Strain along [010] under uniaxial stress and the density of HfTa3O8 (Pmmm)

This section determines the strain along [010] under uniaxial stress at which the density of HfTa3O8 (Pmmm) reaches 10.11 g/cm³, within 0.02 g/cm³, using PET-MAD-S 1.6 calculations in UPET. Calculations are available only at the settings -4.5, -3, -1.5 and 0 %.

The opening run is made at 0 % and gives 9.92 g/cm³. It is known that stretching a crystal usually lowers its density. As the result so far is too low, the search moves to -3 %, where the value is 10.08 g/cm³. Because the previous step fell short, the setting is advanced to -4.5 %. The result is 10.16 g/cm³. No available setting meets the target within the tolerance. The target of 10.11 g/cm³ lies between the results for the neighbouring settings -4.5 % and -3 %, but neither result is close enough. The nearest is -3 %, with 10.08 g/cm³, and a linear interpolation between the two reaches the target at about -3.6 %.